Search over strain along [100] under uniaxial stress for Sr2HfTiO6 (P4/mmm). Target transverse strain: -0.769 % within 0.080 %. Each run is a PBEsol calculation in VASP. The choice is limited to -3, -1.5, +1.5 and +3 %. Runs at other settings are not possible.

First setting -3 %. The value comes out as 0.819 %. The value so far is too high. It is known that a crystal that is stretched in one direction usually shrinks across it. So the next setting is +1.5 %. It gives -0.375 %. A straight line through the last two runs reaches the target at about +3.0 %. The nearest available setting is +3 %. It gives -0.726 %. This is close enough. The search is complete after three runs.